For Ca3Cu2Cl2O4 (I4/mmm), which strain along [001] under uniaxial stress brings the uniaxial stress to −0.9 GPa, within 0.1 GPa? We calculate it with PBE, using VASP. The available runs are at -2.4, -1.2, +1.2 and +2.4 % only.

Run one, at +2.4 %: 0.3 GPa. We are too high at the moment. We know that more stretching needs more tensile stress. That points to +1.2 %, which gives 0.2 GPa. Good direction, not there yet. Going further to −1.2 % gives −0.3 GPa. Right direction, too short a step. At −2.4 %, further on, we get −0.9 GPa. The result matches −0.9 GPa within the tolerance, which ends the search after four runs.